### A worked search: band gap across films that contain gallium

The task is to find a crystal with a band gap of 0.781 eV among 16 films that contain gallium. A result within 0.100 eV counts. We run PBEsol in Quantum ESPRESSO 7.5, one candidate at a time. The table below lists the mean nearest-neighbour distance for each candidate. These values come from earlier calculations.

\begin{tabular}{lrrr}
\hline
candidate & crystal structure & film & mean nearest-neighbour distance (Å) \\
\hline
GaPN2O(010) & Cm & 13.2 Å & 1.64 \\
AlGa2N3(11-20) & P3m1 & 7.9 Å & 1.87 \\
GaAgTe2(110) & I-42d & 11.1 Å & 2.63 \\
GaAlN2(110) & P4/mmm & 10.4 Å & 2.05 \\
AlGa4As5(11-20) & R3m & 6.0 Å & 2.44 \\
GaInN2(11-20) & R3m & 10.1 Å & 1.96 \\
Ga3InN4(010) & Cm & 6.5 Å & 1.91 \\
Li2AlGaO4(010) & C2/m & 7.1 Å & 1.90 \\
GaTlSe2(100) & I4/mcm & 4.0 Å & 2.63 \\
GaInBi2(11-20) & P3m1 & 6.9 Å & 2.78 \\
GaInO3(100) & C2/m & 19.0 Å & 1.90 \\
GaIn3N4(010) & Cm & 3.4 Å & 1.94 \\
AlGa3In2N6(10-10) & P31m & 9.9 Å & 1.93 \\
LiGaO2(11-20) & R-3m & 5.8 Å & 1.91 \\
Ga3Sb2As(100) & I-4m2 & 4.2 Å & 2.51 \\
AlGa3As3P(010) & Cm & 6.0 Å & 2.40 \\
\hline
\end{tabular}

For films that contain gallium, past results show a trend. When the mean nearest-neighbour distance is larger, the band gap is mostly smaller. We let this guide the search.

1. We begin with Ga3InN4(010). Its calculated band gap is 1.249 eV.
2. Too high, so the next pick has a larger mean nearest-neighbour distance. That is GaAlN2(110), at 2.05 Å, and it comes out at 0.668 eV.
3. A linear estimate from the last two results points to a mean nearest-neighbour distance near 2.02 Å. The closest remaining candidate is GaInN2(11-20), with 1.96 Å. Its result is 0.689 eV.

This crystal is the one we were looking for.